The mean nearest-neighbour distance of BN (single layer) as a function of share of B replaced by Al

The question is this. At which share of B replaced by Al does the mean nearest-neighbour distance of BN (single layer) reach 1.690 Å, within 0.040 Å? We answer it with calculations using PBE in VASP. The choice is restricted. Runs are possible at 0, 25, 50, 75 and 100 %, and not at values in between.

At 100 %, the starting point, the value comes out as 1.805 Å. The first setting tried was the outermost one available. The value it produced was too high. Only one direction is left open. The next run uses 75 % and returns 1.624 Å. The settings 75 % and 100 % are neighbours, and the target of 1.690 Å lies between their results. Neither result is within the tolerance, though. The closest is 75 %, with 1.624 Å. A straight line between the two results reaches the target at about 84 %.